This search determines the strain along [001] under uniaxial stress that brings the volume per atom of Si5Ge2C3 (I-4m2) to 13.89 Å³ (tolerance 0.01 Å³). Each run is a PET-MAD-S 1.6 calculation in UPET 0.3.1. Runs are available only at 0, +1.2, +2.4 and +3.6 %.

We begin at +3.6 % and obtain 13.94 Å³.

The last result is too high. Given that stretching a crystal usually gives it more volume, the search continues with +1.2 %. The result there is 13.84 Å³.

The last two results, joined by a straight line, point to about +2.4 %. We run the nearest available setting, +2.4 %, and obtain 13.89 Å³.

The result matches the target of 13.89 Å³ within the tolerance, so the search stops after three runs.